## Solving for biaxial strain in the (0001) plane: the mean nearest-neighbour distance of ZnCd5Te6 (P31m)

At which biaxial strain in the (0001) plane does the mean nearest-neighbour distance of ZnCd5Te6 (P31m) reach 2.749 Å, within 0.002 Å? r2SCAN calculations in VASP 6.6.1 answer this. Runs are possible at -2, -1, 0, +1 and +2 %, and at no other setting.

A first run at 0 % returns 2.760 Å.

We know that stretching a crystal usually moves its atoms apart. With the current value too high, this points to -2 %, which yields 2.738 Å.

The last two runs, joined by a straight line, reach the target near -1.0 %. The run at -1 %, the nearest setting, returns 2.749 Å.

We accept this result, since it falls within the tolerance around the target 2.749 Å. The search ends after three runs.